The density of MnFe4B2P (I4/mcm) was to be brought to 7.53 g/cm³, within 0.02 g/cm³, by choosing the biaxial strain in the (100) plane. Each run used PBEsol in Quantum ESPRESSO 7.5. Runs were possible only at -4.5, -3, -1.5 and 0 %.

Run 1 was made at 0 % and gave 7.41 g/cm³. The value so far was too low. Since stretching a crystal usually lowers its density, the next run used −3 %, which gave 7.64 g/cm³. From a straight line through the last two points, the target lay at about −1.6 %. A run at the nearest available setting, −1.5 %, returned 7.53 g/cm³. The tolerance was met at this point, and the search for 7.53 g/cm³ was complete.